# The formation energy of crystals that contain iodine and the search for a target value

The aim is to find which of 13 crystals that contain iodine has a formation energy of −0.7673 eV/atom, within 0.0400 eV/atom. The formation energy is calculated for one candidate at a time with PBE in GPAW 26.7.0.

The volume per atom of each candidate is known from earlier calculations and is listed in the table below.

| candidate | structure | volume per atom (Å³) |
|---|---|---|
| ZnTl2I4 | P2_1 | 43.2 |
| Rb2Au2I3Cl3 | Fmm2 | 37.8 |
| Ag2IF | R-3m | 20.7 |
| KIO4 | F-43m | 25.0 |
| RbAgIBr | R3m | 36.1 |
| CuAg2TeS3I | Cm | 25.4 |
| Bi4PIO4 | C2/m | 20.6 |
| Nb2Se8I | I422 | 28.3 |
| Ag3SI | Pm-3m | 24.9 |
| CsTlI3 | cubic perovskite | 49.7 |
| Rb2PtI6 | Fm-3m | 42.8 |
| CsAuIBr2 | Fmmm | 39.9 |
| Ni2PI | P-6m2 | 17.2 |

For crystals that contain iodine, earlier results show that a larger volume per atom mostly goes with a lower formation energy, and the choice of candidates followed this trend.

CsTlI3 is calculated first, with a result of −0.9960 eV/atom. The value lies below the target. The next candidate, ZnTl2I4, has a smaller volume per atom of 43.2 Å³ and gives −0.7672 eV/atom. This crystal is therefore the one the search was looking for.